The mean nearest-neighbour distance of Ti2GeC (P6_3/mmc) as a function of strain along [0001] under uniaxial stress: work so far

For Ti2GeC (P6_3/mmc), the task is to tune the strain along [0001] under uniaxial stress until the mean nearest-neighbour distance is 2.278 Å, within 0.001 Å. Each setting is calculated with r2SCAN in the unnamed code. The available settings are -1.5, -0.75, 0, +0.75 and +1.5 %, and any answer must come from this list.

Our first calculation was done at 0 %. It gives 2.275 Å. Our current value was too low. Physics helps here: stretching a crystal usually moves its atoms apart. That fixes the side of the next setting, +0.75 %, and the run there gave 2.278 Å. This lies close enough to the target value of 2.278 Å, so no further runs are needed.